### Searching among crystals that contain selenium for a crystal with a chosen volume per atom

Target for this search: a volume per atom of 23.18 Å³, within 0.40 Å³, among 12 crystals that contain selenium. Candidates are calculated in turn with r2SCAN in the unnamed plane-wave code.

Below, each candidate is listed with its known mean atomic mass.

```
candidate       structure  mean atomic mass (u)
MgAg2GeSe4            I-4                  78.6
NbPSe                Immm                  67.6
Hg5TeSeS3             R3m                 130.6
Sc2GeSe              R-3m                  60.4
Na3SbSe3S             R3m                  57.5
Mg2ZnCdSe4           P3m1                  67.8
Sc2SeS               R-3m                  50.2
LaSe            rock salt                 108.9
Zn2Pb3Te4Se          C2/m                 134.2
PbSeS                Ima2                 106.1
Na4AgAu3Te2Se2       Fmm2                 100.3
CdHgSeS              Pmm2                 106.0
```

For crystals that contain selenium, earlier results indicate that volume per atom is mostly larger where mean atomic mass is higher. The search uses this to pick candidates.

The search begins with PbSeS, which gives 25.56 Å³.

Since the result is above the target, Na4AgAu3Te2Se2 is chosen next for its lower mean atomic mass of 100.3 u. Its result is 23.39 Å³.

That matches 23.18 Å³ closely enough, so the search stops after two runs.